Screening crystals of space group P4/mmm for a target volume per atom

To find a crystal among 13 crystals of space group P4/mmm whose volume per atom equals 56.89 Å³ within 0.80 Å³, we calculated the volume per atom candidate by candidate using PBE in VASP.

As a guide to the search, the table below lists the mean atomic mass of each candidate, which is already known.

| candidate | mean atomic mass (u) |
|---|---|
| CsCaF4 | 41.5 |
| Tm2I3 | 143.7 |
| Ti3MoSi8 | 38.7 |
| Lu2Si3P | 77.5 |
| Si4S | 28.9 |
| RbRuB2 | 52.0 |
| SnH5 | 20.6 |
| TiAl6Ni5 | 41.9 |
| LaHfF5 | 58.9 |
| NbCuP2 | 54.6 |
| Ga3Bi2N3 | 83.6 |
| NbSnS4 | 56.6 |
| BeCdF4 | 32.9 |

The choice of candidates was guided by earlier results for crystals of space group P4/mmm, in which a higher mean atomic mass mostly goes together with a larger volume per atom.

We began with BeCdF4, for which the calculation yields 13.88 Å³.

This is below the target, so we turned to a crystal with a higher mean atomic mass, namely Tm2I3 (143.7 u), which gives 57.22 Å³.

This crystal is therefore the one sought, and the search ended after two runs.